Using VASP with TM, we calculate the formation energy of one candidate at a time until one of the 8 crystals that contain barium comes within 0.100 eV/atom of −1.562 eV/atom.

Before starting, it helps to look at what is already known. The mean nearest-neighbour distance of each candidate has been calculated before and is given below.

| candidate | mean nearest-neighbour distance (Å) |
|---|---|
| BaZnSi (P6_3/mmc) | 2.8182 |
| BaTiGaIr (F-43m) | 2.9101 |
| BaTiS3 (cubic perovskite) | 2.5954 |
| BaTiSe3 (cubic perovskite) | 2.7199 |
| BaReF6 (R-3m) | 2.0744 |
| Ba2ScSnO6 (Fm-3m) | 2.2486 |
| Ba2ScHfO6 (Fm-3m) | 2.2527 |
| BaTiO3 (cubic perovskite) | 2.1656 |

We can use what is known about crystals that contain barium. In earlier results, those with a larger mean nearest-neighbour distance mostly had a higher formation energy, and we choose the next candidate accordingly.

Our first calculation is for BaZnSi, with a result of −0.380 eV/atom. Since we are above the target, we move to a smaller mean nearest-neighbour distance. The candidate is BaTiS3 (2.5954 Å), and it gives −1.799 eV/atom. A linear estimate from the last two results points to a mean nearest-neighbour distance near 2.6326 Å. The closest remaining candidate is BaTiSe3 (2.7199 Å), which gives −1.524 eV/atom. This result agrees with −1.562 eV/atom within the tolerance, and the search ends with this crystal after three runs.